The aim was to find the pressure that brings the mean nearest-neighbour distance of SrTi2SnO6 (P4/mmm) to 2.1071 Å, within 0.0020 Å. The calculations used PBE in CP2K 2026.2. Runs can be performed at 0, 2, 4 and 8 GPa, and at no other setting.

The initial run at 4 GPa resulted in 2.1217 Å. So far the result is too high. It is known that pressure usually brings the atoms closer together. The search therefore moves to 8 GPa. There the value is 2.1073 Å. This lies within the tolerance of the target value. No further runs are needed.